Which of 13 crystals of three elements comes to a bulk modulus of 223.35 GPa, within 6.00 GPa, is found by calculating the candidates one after another with PET-OMAD-S in UPET. Previous calculations have established the volume per atom of every candidate. These values are collected in the following table.

```
candidate	volume per atom (Å³)
Zn2SeS (R3m)	20.75
Ta6SnSb (F4_132)	18.05
TlPbI3 (cubic perovskite)	47.02
B2PN (R3m)	8.67
Ge3SnS4 (Cm)	20.67
Be4Se3S (P-43m)	16.18
HfTiN2 (R3m)	13.08
Cd4HgS5 (I-4m2)	24.85
Li2Zn3Te4 (P-43m)	25.98
HfAl2Ru (F-43m)	15.62
Ti2Zn5Ir (I4/mmm)	14.18
Mg3Te2Se (P3m1)	30.81
HfAlPd2 (Heusler)	16.02
```

Earlier results for crystals of three elements show that those with a larger volume per atom mostly have a lower bulk modulus. This trend guides the choice among the candidates. The first candidate is Be4Se3S, whose bulk modulus comes out at 79.40 GPa. The result is below the target. Turning to a crystal with a smaller volume per atom, we pick B2PN (8.67 Å³) and get 219.98 GPa. The target of 223.35 GPa has now been reached closely enough, and this crystal ends the search after two runs.